Strain normal to the plane of ZrTiSi2Ge2 (F222) as a function of biaxial strain in the (001) plane

The target is a strain normal to the plane of 0.46 % ± 0.04 % for ZrTiSi2Ge2 (F222). The required biaxial strain in the (001) plane is found from PBEsol runs in SIESTA. The accessible settings are restricted to -1.5, -0.75, +0.75 and +1.5 %.

A first calculation at +0.75 % yields -0.20 %. The value is too low. Since a crystal that is stretched in a plane usually gets thinner across it, the next setting is -1.5 %, which gives 0.43 %. This is within tolerance, and the search ends.